We used SIESTA 5.4.2 with PBE to work out which strain along [1-100] under uniaxial stress gave TaNbMo3 (R3m) a density of 11.13 g/cm³, allowing 0.01 g/cm³ either way. Only the settings 0, +1.2, +2.4 and +3.6 % are admissible for the calculations.

The first run, at 0 %, gave 11.17 g/cm³. Since stretching a crystal usually lowers its density, and our value was too high, we went to +1.2 % next. It came out at 11.13 g/cm³. This result was close enough to the target of 11.13 g/cm³, and the search ended after two runs.